Selection of crystals of space group Pc by minimum optical phonon frequency

The search seeks, among 11 crystals of space group Pc, one with a minimum optical phonon frequency of 127 cm⁻¹ to within 3 cm⁻¹, calculating each candidate in turn with PBEsol in VASP. For each candidate, the mean nearest-neighbour distance from earlier calculations is as follows.

| candidate | mean nearest-neighbour distance (Å) |
|---|---|
| HfWN2O2 | 1.980 |
| TaNbP2 | 2.513 |
| Mg2GeSnN4 | 1.966 |
| Ag4TeSe | 2.731 |
| HfTiO4 | 1.912 |
| ScTaO4 | 1.998 |
| Mg2SiGeN4 | 1.859 |
| Zn2GeSnN4 | 1.946 |
| HfSnS4 | 2.533 |
| LuTaO4 | 1.958 |
| Ru2SnSeS2 | 2.357 |

Earlier results for crystals of space group Pc show that those with a larger mean nearest-neighbour distance mostly have a lower minimum optical phonon frequency, which guides the choice of candidates.

The first calculation, of Mg2GeSnN4, yields 120 cm⁻¹. Since the value is too low, HfTiO4 follows, with its smaller mean nearest-neighbour distance of 1.912 Å. The result is 127 cm⁻¹. This meets the target of 127 cm⁻¹ within the tolerance, so the crystal is the one looked for.